Setting the shear strain between [001] and [110] to hit a target mean nearest-neighbour distance for ZnS (zinc blende)

To find the shear strain between [001] and [110] that gives ZnS (zinc blende) a mean nearest-neighbour distance of 2.2883 Å (within 0.0008 Å), I ran CP2K 2026.2 with LDA at several settings. We can only run it at 0, +2.25, +4.5 and +6.75 %.

The starting point was 0 %, which gave 2.2989 Å. The value from the first run was too high, and that run already used an extreme setting. So the search can only go one way. +4.5 % comes next and gives 2.2879 Å. This lies within the tolerance of the target. The search took two runs.